**A screen of films that contain tin for a target surface energy**

Candidates are calculated one after another until one has a surface energy of 0.722 J/m², within 0.050 J/m². The pool holds 11 films that contain tin. The method is PET-OMat-S in UPET 0.3.1.

The following table shows the mean nearest-neighbour distance for each candidate. The values come from earlier calculations.

```
candidate,crystal structure,film,mean nearest-neighbour distance (Å)
Ni3Sn2Sb2(001),C2/m,15.5 Å,2.55
Cd2SnTe3(100),I4/mmm,4.4 Å,2.87
VSnO4(100),Cmmm,6.5 Å,1.91
CoSn2(101),I4/mcm,10.2 Å,2.64
HfSnO4(010),Cmmm,13.6 Å,2.04
Nb4Sn3(101),I4/mmm,3.5 Å,2.72
NiAuSn2(11-20),P-3m1,6.3 Å,2.60
ZnNiSn8(100),C222,9.7 Å,2.67
SnO2(001),rutile,6.4 Å,2.01
SnPbTeS(11-20),R3m,4.4 Å,2.76
Sc2Ni2SnTe(11-20),R3m,6.4 Å,2.57
```

Among films that contain tin, a larger mean nearest-neighbour distance mostly goes with a lower surface energy. This rule comes from earlier results. It is used to pick the next candidate.

The calculation for NiAuSn2(11-20) comes first. Its surface energy is 0.801 J/m².

The target is lower. Hence ZnNiSn8(100) is tried, whose mean nearest-neighbour distance is larger at 2.67 Å. Its value is 0.499 J/m².

The last two results, joined by a straight line, suggest a mean nearest-neighbour distance of about 2.62 Å. Among those left, CoSn2(101) (2.64 Å) is closest, and it gives 0.710 J/m².

This crystal meets the target of 0.722 J/m². The search ends here.